The aim here is to find the biaxial strain in the (001) plane at which the density of BaSrTiPbO6 (Pmm2) reaches 6.32 g/cm³, within 0.01 g/cm³. This is done with calculations using PET-OMat-S in UPET 0.3.1. Only a fixed set of settings is available for the runs, namely 0, +0.8, +1.6 and +2.4 %.

At 0 %, the first calculation gives 6.48 g/cm³. Because stretching a crystal usually lowers its density, and the value at this point is too high, it makes sense to move to +0.8 %. This run gave 6.43 g/cm³.

The last two results suggest, using a straight line, that the target lies at about +2.56 %. The run at +2.4 %, the nearest available setting, gives 6.32 g/cm³. Since this lies within the tolerance, no further runs are needed.

All of these runs are collected in the following table, in the order they were carried out.

```json
[
  {"strain (%)": 0, "density (g/cm³)": 6.48},
  {"strain (%)": 0.8, "density (g/cm³)": 6.43},
  {"strain (%)": 2.4, "density (g/cm³)": 6.32}
]
```